The aim is to find the pressure at which Fe2Co2N (P4/mmm) has a mean nearest-neighbour distance of 1.9632 Å, to within 0.0020 Å. The runs use SevenNet-l3i5 in SevenNet. The settings available for the runs are 0, 2.5, 5, 7.5 and 10 GPa, and no others.

The search opens with a run at 0 GPa, which gives 2.0075 Å. The current value is too high. From physics, pressure usually brings the atoms closer together. That points us to 2.5 GPa, and the run gives 1.9819 Å. Following a straight line through the two latest results, the target should lie near 4.3 GPa. The run at 5 GPa, the nearest setting, gives 1.9734 Å. A straight line through the last two runs reaches the target at about 8.0 GPa. The nearest available setting is 7.5 GPa, which gives 1.9681 Å. A linear estimate based on the last two runs gives 9.8 GPa. Next is 10 GPa, the closest available setting, with a result of 1.9635 Å. This is within the tolerance, so the search ends here.